Calculations with PBE+D3(BJ) in GPAW 26.7.0, done for one candidate at a time, are used to find which of 17 crystals that contain aluminium has a band gap of 3.02 eV, within 0.10 eV. Structural relaxation preceded the calculations and was done with PBE.

Already available for all candidates is the mean atomic mass, listed here.

```
candidate	mean atomic mass (u)
Al3GaIn2Sb6 (Cm)	93
AlGa2InSb4 (Pmm2)	96
AlGa2InSb4 (Pm)	96
AlGa3PN3 (P3m1)	39
Al2Ga3Sb2As3 (Imm2)	73
Al5GaIn2As6N2 (Cm)	57
AlGa2AsP2 (P3m1)	51
Al2BiAs (R3m)	84
Al2Ga5InN8 (Cm)	39
AlGa3O6 (R3)	33
Al2SiGeO7 (Cm)	24
AlIn2As2P (Cm)	73
GaAlP2 (Pmn2_1)	40
Al3GaO6 (R3)	25
AlGa5Sb3P3 (Cm)	69
AlGa2AsN2 (P3m1)	45
Al3GaAs3P (Cm)	51
```

Among crystals that contain aluminium, a higher mean atomic mass has mostly gone with a smaller band gap in earlier results, and the search uses this as a guide. For AlGa2InSb4 (Pm), the first candidate, the result is 0.00 eV. The next candidate, AlGa2AsN2, has a lower mean atomic mass (45 u), as the last result was too low. It gives 0.00 eV. Since the result is too low, the next candidate has a lower mean atomic mass. Al2SiGeO7, with 24 u, gives 3.31 eV. From a linear estimate through the last two results, the target lies near a mean atomic mass of 26 u. The closest remaining candidate is Al3GaO6, at 25 u, which gives 4.54 eV. With Al3GaO6, the result moved away from the target, so factors other than the mean atomic mass play a part. The search goes on. Since the result is too high, the next candidate has a higher mean atomic mass. GaAlP2, with 40 u, gives 1.55 eV. Linear estimate from the last two results: a mean atomic mass of about 33 u. Nearest among those left is AlGa3O6 with 33 u. Its result is 3.02 eV. AlGa3O6 meets the target with 3.02 eV, after six runs.